### Tuning the lattice parameter a of Sr3Ti2O7 (I4/mmm) by share of O replaced by N

Problem: find the share of O replaced by N for which the lattice parameter a of Sr3Ti2O7 (I4/mmm) equals 3.9486 Å within a tolerance of 0.0006 Å. Calculations use LAK in VASP. Consider only 0, 3.57, 7.14 and 14.29 %, since runs at any other setting are not possible here.

The run at 0 % returns 3.9359 Å. The first value is too low, and it was obtained at an end of the range. Only one direction is left. Setting 3.57 % gives 3.9387 Å. A linear estimate based on the last two runs gives about 16.2 %. At 14.29 %, the nearest available setting, the result is 3.9488 Å. The value is accepted. In total, three runs were made.